Searching crystals that contain calcium for a crystal with a chosen bulk modulus

This search aims to find which of 9 crystals that contain calcium reaches a bulk modulus of 190 GPa, to within 1 GPa. The calculations use PET-OMAD-S+D3(BJ) in UPET, one crystal after another.

For every candidate, the volume per atom is known from previous calculations, as the following table shows.

\begin{tabular}{lrr}
\hline
candidate & structure & volume per atom (Å³) \\
\hline
CaMgPb2P4 & I-4 & 27.2 \\
Ca3Ag3Sb2As & P-62m & 21.6 \\
Na4SrCaV8O24 & P422 & 13.7 \\
CaMg2Cl6 & C2/m & 22.6 \\
CaTiO3 & cubic perovskite & 11.1 \\
Ca3Ag3SbAsP & P-6 & 20.1 \\
SrCaPBr & P4/mmm & 26.0 \\
SrCaAsBr & P4/mmm & 27.0 \\
Sr2Ca2AsPBr2 & I4/mmm & 26.5 \\
\hline
\end{tabular}

Earlier results for crystals that contain calcium offer a useful guide: among them, a larger volume per atom mostly goes with a lower bulk modulus. That pattern shapes the choice of which candidate to try. The calculation begins with Na4SrCaV8O24 and returns 48 GPa. Since the value is below the target, the search moves to a crystal with a smaller volume per atom, namely CaTiO3 (11.1 Å³), which gives 190 GPa. This is within the tolerance of the target value, so this crystal is the answer.